Among 11 crystals that contain zinc, one with a band gap of 2.204 eV, within 0.100 eV, was sought by calculating candidates in sequence with GPAW and HSE06@PBE. I took the structures from an earlier relaxation with r2SCAN.

Below, each candidate is listed with its mean atomic mass, which is already known.

```
candidate  structure  mean atomic mass (u)
Na6ZnS4       P6_3mc                  30.1
ZnCdSeS       Pmc2_1                  72.2
Zn5PbSe6        P3m1                  84.0
Ba2ZnB2O6       R-3m                  41.6
MgZn4O5       P6_3mc                  36.6
ZnCdW2O8          P2                  56.1
Zn2BeTeS2       Imm2                  55.2
ZnGeO2          Cmmm                  42.5
MgZn4O5           Cm                  36.6
Zn5SnTe6        P3m1                 100.9
Zn2CdTe3      C222_1                 104.3
```

In earlier results for crystals that contain zinc, those with a higher mean atomic mass mostly had a smaller band gap. I relied on this when choosing the next candidate.

I began with MgZn4O5 (Cm), which gave 2.901 eV. The value was too high. Zn2BeTeS2 has a higher mean atomic mass (55.2 u) and gave 2.225 eV. This crystal is the one that was sought, and the search ended after two runs.